The aim is to find the biaxial strain in the (10-10) plane at which SiO2 (P6_222) has a minimum direct gap of 6.298 eV, to within 0.010 eV. Calculations use SCAN in GPAW. All structures had first been relaxed using PBEsol. Calculations can be done at -0.75, 0, +0.75 and +1.5 % only.

We start at +1.5 %. The result is 6.257 eV. The first run was at an end of the available range, and the result came out too low. This leaves settings on one side only. The next choice is 0 %, which gives 6.378 eV. A linear estimate from the last two runs puts the target near +0.99 %. We run at +0.75 %, the closest setting, and get 6.324 eV. The search ends without a match. The target of 6.298 eV sits between the results for +0.75 % and +1.5 %. These settings are adjacent, and neither result is close enough. The best is +0.75 %, giving 6.324 eV. Interpolating linearly gives an estimate of about +1.04 %.